To find which of 11 crystals of space group P6_3/mmc that contain oxygen comes within 0.03 μB of a net spin moment per atom of 0.79 μB, I ran PBEsol in Quantum ESPRESSO 7.5 for one candidate at a time. For each candidate, the density of states near the Fermi level is known from previous calculations:

| candidate | DOS within 0.2 eV of the Fermi level (states/eV per atom) |
|---|---|
| YFeO3 | 0.494 |
| BaFeO3 | 0.310 |
| NaNiO2 | 0.591 |
| NiAgO2 | 0.609 |
| VCuO2 | 0.520 |
| NiAuO2 | 0.570 |
| MnSbO3 | 0.133 |
| ScMnO3 | 0.132 |
| BaCoO3 | 0.457 |
| NiO | 1.034 |
| InFeO3 | 0.757 |

Earlier results for crystals of space group P6_3/mmc that contain oxygen show that those with a higher density of states near the Fermi level mostly have a smaller net spin moment per atom. I used this to choose the candidates.

NaNiO2 comes first. The calculation gives 0.24 μB. Since the value is too low, the next choice is MnSbO3, whose density of states near the Fermi level is lower at 0.133 states/eV per atom. The result is 0.80 μB. This crystal is the one being sought, so the search ends after two runs.